## Search over pressure for a prescribed lattice parameter c in Mg2ZnC3N6 (C2/m)

The aim is to find the pressure at which the lattice parameter c of Mg2ZnC3N6 (C2/m) equals 5.0759 Å to within 0.0100 Å. Calculations were performed with BEEF-vdW in VASP 6.6.1. Within this data set, the setting takes the values 0, 4, 8 and 16 GPa only.

The first run, at 0 GPa, gives 5.1030 Å. It is known that pressure usually shortens the lattice parameters. As the value so far is too high, the next run used 8 GPa and yielded 4.9107 Å.

The target is bracketed by the runs at 0 GPa and 8 GPa. A run at 4 GPa, between them, yields 5.0701 Å. This value lies within the tolerance of the target, and the search stops here. Interpolation between the runs places exactly 5.0759 Å at about 3.29 GPa.